# A search of films with (110) faces for a given electron affinity

We look for an electron affinity of 4.2 eV, within 0.1 eV, among 11 films with (110) faces. Each candidate gets its own r2SCAN calculation in the unnamed plane-wave code. The table lists the band gap of each candidate from earlier calculations.

| candidate | crystal structure | film | band gap (eV) |
|---|---|---|---|
| CuBSe2(110) | I-42d | 9.3 Å | 1.341 |
| ZrGeTe4(110) | Cmc2_1 | 3.9 Å | 1.487 |
| Sr2MgSb2(110) | Cmc2_1 | 9.2 Å | 1.070 |
| Cs2YAgF6(110) | Fm-3m | 6.6 Å | 3.645 |
| KCl(110) | rock salt | 6.8 Å | 4.910 |
| BN(110) | zinc blende | 7.6 Å | 3.044 |
| Li2S(110) | antifluorite | 8.1 Å | 4.132 |
| HfCu2Se3(110) | C2/m | 11.2 Å | 1.022 |
| SnSeS(110) | Imma | 5.3 Å | 1.268 |
| TiO2(110) | rutile | 16.2 Å | 2.018 |
| GaAlAs2(110) | I-42d | 18.0 Å | 1.253 |

Among films with (110) faces, those with a larger band gap mostly have a smaller electron affinity. We use this trend to choose the next candidate.

HfCu2Se3(110) is calculated first and gives 4.4 eV. The result is above the target, so we pick a crystal with a larger band gap. This is GaAlAs2(110), with 1.253 eV. It yields 4.1 eV. This is within the tolerance. The search is complete.